At what biaxial strain in the (001) plane does the in-plane stress of NaAgO (half-Heusler) come to 1.6 GPa, within 0.3 GPa? This is settled by calculations with PET-MAD-S 1.6 in UPET 0.3.1. Runs could be performed at -2, -1, +1 and +2 % and at no other settings.

The first run, at -2 %, gives -3.4 GPa. The value so far is too low. Since more stretching needs more tensile stress, the next setting is -1 %, which gives -1.6 GPa. By a linear estimate from the last two runs, the target lies at about +0.8 %. The nearest setting, +1 %, yields 1.5 GPa. The search thus ends after three runs, the target of 1.6 GPa being met within the tolerance.